In this example we want to find the thickness of a film with (110) faces at which the minimum direct gap of ThSiO4 (I4_1/amd) comes to 4.753 eV, within 0.020 eV. We answer this with calculations using r2SCAN in the unnamed plane-wave code. Only 5, 7.6, 10.1 and 12.6 Å are available as settings for the runs, and any answer must be chosen from among them.

We begin with a first run at 7.6 Å, which gives 4.618 eV.

So far the result is too low. With only one point we do not know which way the setting should move, so a second run at 10.1 Å follows, giving 4.739 eV.

The result lies within the tolerance, which means the search is finished. Reaching 4.753 eV took two runs.